This search seeks the biaxial strain in the (0001) plane for which Fe3Co2Ni (P-3m1) has a maximum atomic spin moment of 2.71 μB, with a tolerance of 0.01 μB. Each run is a PBEsol calculation performed in VASP. Calculations are available only at the following settings: 0, +0.75, +1.5 and +2.25 %.

A first calculation is made at +0.75 % and returns 2.69 μB.

This is below the target, and a single run does not show in which direction to move. A second run is therefore made at +1.5 %, giving 2.71 μB.

The target of 2.71 μB is thereby met within the tolerance, and the search stops here.